# Tuning the lattice parameter c of MgCu2SiO4 (P-3m1) by pressure

At which pressure does the lattice parameter c of MgCu2SiO4 (P-3m1) reach 11.606 Å, within 0.004 Å? Calculations with PBE in VASP answer this. The available settings are limited to 0, 2, 4 and 6 GPa.

Starting at 0 GPa gives a value of 11.661 Å. It is known that pressure usually shortens the lattice parameters. The value so far being too high, 4 GPa was chosen next and gave 11.605 Å. This lies within the tolerance of the target, so the search ends.